Determination of the strain along [001] under uniaxial stress yielding a specified minimum direct gap for AlAs (zinc blende)

For AlAs (zinc blende), the strain along [001] under uniaxial stress that brings the minimum direct gap to 2.009 eV within 0.010 eV was sought through calculations with LDA in CP2K 2026.2. Only the values 0, +1.5, +3 and +4.5 % can be sampled in the calculations.

The calculation at +3 %, the first of the series, gave 1.922 eV.
As the value was too low and the direction of change was not yet known, a second run was made at +4.5 %. It gave 1.818 eV.
According to a straight line through the two latest results, the target lies at about +1.7 %. At +1.5 %, the nearest possible setting, 2.015 eV was obtained.
With this, the target was reached to within the tolerance after three runs in total.